Searching among crystals of two elements for a crystal with a prescribed Debye temperature

The task is to identify, among 11 crystals of two elements, a crystal whose Debye temperature equals 149.8 K within 20.0 K. Calculations are performed with PBE in VASP for one candidate at a time.

The following table lists the mean nearest-neighbour distance of each candidate, as known from earlier calculations.

| candidate | structure | mean nearest-neighbour distance (Å) |
|---|---|---|
| TaMo3 | Fm-3m | 2.767 |
| CaCu5 | P6/mmm | 2.584 |
| MnFe | CsCl type | 2.434 |
| Co2P | antifluorite | 2.232 |
| YMg | CsCl type | 3.291 |
| AlSb | wurtzite | 2.696 |
| SiO2 | P3_121 | 1.625 |
| MgCd3 | P-6m2 | 3.071 |
| Li2Se | antifluorite | 2.600 |
| TlSe | I4/mcm | 2.930 |
| Cu3Pd | Cu3Au type | 2.631 |

Among crystals of two elements, a larger mean nearest-neighbour distance has in earlier results mostly gone together with a lower Debye temperature. The search uses this to decide which candidate to try. The calculation for Cu3Pd, the first candidate, yields 320.4 K. To bring the value down toward the target, a crystal with a larger mean nearest-neighbour distance is chosen next: MgCd3, at 3.071 Å, which gives 139.4 K. This crystal thus meets the target within the tolerance, which concludes the search after two runs.